The task: find the strain along [001] under uniaxial stress at which H4CSN2 (Pnma) has an effective hole mass of 1.29 mₑ, give or take 0.01 mₑ. Calculations with rVV10, run in the unnamed code, will answer it. Keep in mind that runs can only be done at the following settings: -1.2, 0, +1.2 and +2.4 %.

At 0 %, the first run comes out at 1.21 mₑ. This value is below the target, and one point alone does not show the direction to move. A second run at +1.2 % gives 1.25 mₑ. Next, we draw a straight line through the last two points. It meets the target near +2.4 %, so we run at +2.4 %, the closest setting, and get 1.29 mₑ. That is within the tolerance of the target, so the search is finished.